Which strain along [0001] under uniaxial stress gives GaCuO2 (P6_3/mmc) a mean nearest-neighbour distance of 1.9109 Å, within 0.0020 Å? Calculations with PBEsol, carried out in SIESTA, settle this. No settings other than -1, 0, +1 and +2 % can be run.

The initial run is made at 0 % and gives 1.8883 Å. The value so far is too low. It is known that stretching a crystal usually moves its atoms apart. The next run therefore uses +1 %, which gives 1.8995 Å. A straight line through the last two runs reaches the target at about +2.0 %. The nearest available setting is +2 %, which gives 1.9113 Å. The target of 1.9109 Å is thus met within the tolerance. The search ends after three runs.

The complete sequence of runs is given in the table that follows.

```
strain (%)  mean nearest-neighbour distance (Å)
0                                        1.8883
1                                        1.8995
2                                        1.9113
```